Finding the strain along [0001] under uniaxial stress at which LaInO3 (R-3c) reaches a target transverse strain

The transverse strain of LaInO3 (R-3c) is to be brought to 0.328 %, within 0.040 %. The required strain along [0001] under uniaxial stress is found by runs with PBE, done in SIESTA 5.4.2. Runs are possible only at -2, -1, +1 and +2 %.

First, -2 % is tried. It gives 0.416 %.

The present value is too high. The side to search is set by a known relation: a crystal that is stretched in one direction usually shrinks across it. Accordingly -1 % is used. It yields 0.204 %. The target of 0.328 % is bracketed by -2 % and -1 %. These settings are neighbours, so nothing lies between them. Neither result is within the tolerance. -2 % gives the closest value, 0.416 %. The estimate from a straight line between the two is about -1.6 %.